## Selecting from crystals that contain phosphorus by density

This section searches 11 crystals that contain phosphorus for one with a density of 8.453 g/cm³, within 0.300 g/cm³, calculating one candidate at a time with PBEsol in GPAW. Known values of mean atomic mass for all candidates:

| candidate | structure | mean atomic mass (u) |
|---|---|---|
| AlGa6As5P2 | Cm | 62.99 |
| In2P3 | C2/m | 64.51 |
| Al2InAsP2 | I-4m2 | 50.94 |
| TiCrP | P-62m | 43.61 |
| Al2AsP | R-3m | 39.96 |
| Al2GaAsP2 | P3m1 | 43.43 |
| Ta4Nb2AsPC4 | Cm | 88.63 |
| OsAsP | Pmn2_1 | 98.71 |
| PtP2 | C2/c | 85.68 |
| Al3Sb2P | I-4m2 | 59.24 |
| In3As2P | C222 | 87.55 |

Guiding the choice is a trend seen in earlier results for crystals that contain phosphorus: a higher mean atomic mass mostly goes with a higher density.

A first calculation, for Al2AsP, yields a density of 3.892 g/cm³. This is too low, so a crystal with a higher mean atomic mass comes next: PtP2, whose mean atomic mass is 85.68 u. It gives 8.599 g/cm³. This is the crystal that was looked for, and the search ends here.